Target: an effective electron mass of 0.268 mₑ within 0.020 mₑ. Candidates: 13 crystals that contain aluminium. Calculations: LAK, VASP 6.6.1, one at a time. Structures: relaxed with PBEsol before these calculations.

The table lists the minimum direct gap of each candidate as obtained in earlier calculations.

| candidate | minimum direct gap (eV) |
|---|---|
| InAlN2 (R3m) | 1.584 |
| Al4Bi2O9 (Pbam) | 3.308 |
| Y2AlInN4 (R3m) | 2.003 |
| AlInO3 (I4/mcm) | 1.556 |
| YAlO3 (cubic perovskite) | 4.154 |
| AlGa6InN8 (Cm) | 2.305 |
| GaAlN2 (R-3m) | 3.896 |
| Y2ScAlN4 (C2/m) | 1.877 |
| AlN (wurtzite) | 5.289 |
| Lu2ScAlO6 (P4/mmm) | 3.182 |
| LaYAl2O6 (R32) | 5.420 |
| ScAlO3 (cubic perovskite) | 2.780 |
| YAlN2 (P3m1) | 3.245 |

For crystals that contain aluminium, earlier results indicate that minimum direct gap and effective electron mass mostly rise together: a larger minimum direct gap usually means a larger effective electron mass. The next candidate is picked on this basis. Starting with LaYAl2O6, the effective electron mass comes out as 1.229 mₑ. Above the target, so the choice moves to a smaller minimum direct gap. AlInO3 (1.556 eV) gives 0.258 mₑ. The result matches the target 0.268 mₑ, so this is the crystal looked for. The search stops after two runs.